To pin down the biaxial strain in the (10-10) plane at which Cd (hcp) had a volume per atom of 20.325 Å³, within 0.020 Å³, a series of PBEsol runs was made in SIESTA. Only a fixed set of settings was available for the simulations: -4.5, -3, -1.5 and 0 %.

A first calculation at −3 % yielded 20.444 Å³.

The value so far was too high. Since stretching a crystal usually gives it more volume, the next run used −4.5 %, which gave 20.328 Å³. This result fell within the tolerance, so no further runs were needed. In all, the search took two runs.